# Finding the shear strain between [010] and [001] that gives Si7SnC8 (Pm) its wanted band gap

The task: find the shear strain between [010] and [001] that gives Si7SnC8 (Pm) a band gap of 2.06 eV, within 0.01 eV. We use GFN1-xTB in tblite. The available runs use 0, +2.25, +4.5 and +6.75 %, and nothing lies in between.

A first run at 0 % returns 2.09 eV. The search starts at the end of the available range, but the value there is too high. As a result, every remaining candidate lies on one side, and +2.25 % comes next. It yields 2.07 eV. This lies within the tolerance, so the search stops after two runs.